### Screening films that contain tellurium by electron affinity

Which of 11 films that contain tellurium has an electron affinity of 3.1 eV, within 0.1 eV? The electron affinity is calculated for one candidate at a time, with WC in GPAW. Structure relaxation was done separately, with PBE. Earlier calculations give the band gap of each candidate. The table lists them.

| candidate | crystal structure | film | band gap (eV) |
|---|---|---|---|
| CdTe(10-10) | wurtzite | 16.1 Å | 1.0 |
| TeO2(001) | P2_12_12_1 | 17.6 Å | 2.9 |
| ZnTe(11-20) | wurtzite | 6.5 Å | 2.0 |
| GeSn2Te2Se(11-20) | P3m1 | 4.3 Å | 1.0 |
| Pb2TeS(11-20) | R-3m | 8.9 Å | 1.2 |
| MgZn2CdTe4(010) | Cm | 4.5 Å | 2.5 |
| InTe(100) | I4/mcm | 12.9 Å | 0.3 |
| Ge2Sb2Te5(010) | Cm | 6.1 Å | 0.7 |
| GaAuTeS(11-20) | R3m | 8.5 Å | 1.1 |
| BiSbTe2Se(010) | Cm | 4.2 Å | 1.4 |
| Tl6TeO6(0001) | R-3 | 11.2 Å | 1.7 |

A rule from earlier results applies to films that contain tellurium. Those with a larger band gap mostly have a smaller electron affinity. So the band gap guides the choice.

The first candidate is CdTe(10-10). Its electron affinity comes out at 4.3 eV. Too high. We move to a larger band gap and pick MgZn2CdTe4(010) (2.5 eV). The result is 3.1 eV. This is within the tolerance. It is the crystal we were looking for.